The question here is which of 15 crystals that contain palladium has a degree of spin polarisation near the Fermi level of 50.86 %, within 3.00 %. The degree of spin polarisation near the Fermi level is calculated for one candidate at a time with PW91 in FLEUR. Prior to the calculations reported here, each structure was relaxed with PBE.

The mean atomic mass is already known for every candidate and is listed below.

| candidate | structure | mean atomic mass (u) |
|---|---|---|
| Ni3Pd | P-6m2 | 70.6 |
| InFePd6 | P4/mmm | 101.1 |
| Co3Pd | R-3m | 70.8 |
| FeCoPd2 | Cmmm | 81.9 |
| Co3Ni2Pd | P-3m1 | 66.8 |
| Ni3Pd | C2/m | 70.6 |
| Co3Pd | P-6m2 | 70.8 |
| MnCoNi3Pd3 | Pmm2 | 76.2 |
| MnFe3CoPd3 | Pmm2 | 75.1 |
| MnFeNiPd | Pmmm | 69.0 |
| FeNiPdPt | Pmmm | 104.0 |
| FePd3 | Cu3Au type | 93.8 |
| CoPd | WC type | 82.7 |
| MnFePd6 | P4/mmm | 93.7 |
| Fe2PdPt | I4/mmm | 103.3 |

The choice of the next candidate draws on earlier results for crystals that contain palladium: there, a higher mean atomic mass mostly accompanies a lower degree of spin polarisation near the Fermi level.

With MnFeNiPd as the first candidate, the result is 55.52 %. The result is too high, so the next candidate should have a higher mean atomic mass: Co3Pd (P-6m2), at 70.8 u, which gives 69.47 %. Moving away from the target, the result for Co3Pd (P-6m2) runs against the rule of thumb, and mean atomic mass evidently is not all that counts. The search goes on. With the value too high, CoPd follows, having a higher mean atomic mass of 82.7 u. It gives 74.48 %. The result for CoPd moved away from the target, against the rule of thumb, so mean atomic mass is not all that counts. The search continues. To bring the value down, the next candidate is FePd3, whose mean atomic mass is higher at 93.8 u. The result is 48.79 %. Here the tolerance is met, and this crystal is the one that was looked for.